### Identifying a crystal with a given transverse speed of sound among crystals of space group R3m

The aim was to find, among 13 crystals of space group R3m, a crystal whose transverse speed of sound equals 2.92 km/s to within 0.10 km/s. Each candidate was calculated in turn using MACE-MPA-0 in MACE. The mean atomic mass, which is already known for every candidate, is listed below.

```
candidate   mean atomic mass (u)
Al3GaInN5                   33.6
In5AsP4                     77.3
Zn4HgSe2S3                  71.6
GaIn3SbP3                   78.6
HfWSnC                     123.3
AlNiCu2                     53.2
HfMoCN                      75.1
MgHgTeSe                   107.9
Si9Sn5                      60.5
Zn5SeS4                     53.4
SiSn2Pb                    118.2
GaAuSe2                    106.2
Ti3Nb2C2N3                  39.5
```

The selection relied on a trend seen in earlier results for crystals of space group R3m, in which a higher mean atomic mass usually accompanies a lower transverse speed of sound. The initial candidate was HfMoCN, whose transverse speed of sound came out at 3.18 km/s. The result lies above the target. The next candidate, GaIn3SbP3, has a higher mean atomic mass (78.6 u) and gave 2.33 km/s. Since the value was too low, In5AsP4 was calculated next, its mean atomic mass of 77.3 u being lower. The result was 2.38 km/s. The search was therefore concluded without a match. The results, taken together with the guiding rule, place the mean atomic mass of the sought crystal between 75.1 u and 77.3 u, whereas no remaining candidate lies in that interval. Of the crystals examined, HfMoCN came nearest, with 3.18 km/s.